Calculations with PET-OMAD-S+D3(BJ), run in UPET 0.3.1, were set up to find the share of Se replaced by S at which the lattice parameter a of CdSe (zinc blende) reached 5.8512 Å, give or take 0.0100 Å. Only a fixed set of settings was available for the simulations: 0, 33.3, 66.7, 83.3 and 100 %.

Starting at 100 %, the calculation returned 5.7717 Å. An extreme setting opened the search and produced a value below the target. The next step therefore went the only way left, to 83.3 %, where the result was 5.8118 Å. Fitting a straight line to the last two runs gave an estimate of about 67 %. The closest available setting was 66.7 %, and it yielded 5.8520 Å. The value was within the tolerance of the target, which ended the search after three runs.